At what biaxial strain in the (001) plane does the strain normal to the plane of Ta5Ge3 (I4/mcm) come to 0.882 %, within 0.080 %? Calculations with r2SCAN in VASP answer this. The available settings are limited to -1, -0.5, +0.5 and +1 %.

At +0.5 %, the first calculation yields -0.413 %.

Our current value is too low, and a crystal that is stretched in a plane usually gets thinner across it. The search therefore moves to -1 %, which gives 0.830 %. This lies within the tolerance around the target of 0.882 %, and the search stops after two runs.